Here I looked for the share of Sb replaced by P that gives Ga3Sb2As (Cmc2_1) a lattice parameter b of 20.56 Å, allowing a deviation of 0.08 Å. All runs used PBEsol in the unnamed code. One thing to be aware of is that the setting cannot be varied freely. Runs are possible at 0, 25, 50, 75 and 100 % and at no other values.

Starting at 100 %, the value is 20.17 Å. Starting at an extreme setting has a useful consequence here: the value was too low, so every remaining candidate lies on the same side. The next run used 75 % and returned 20.59 Å. This is close enough to the target of 20.56 Å, and the search ends after two runs.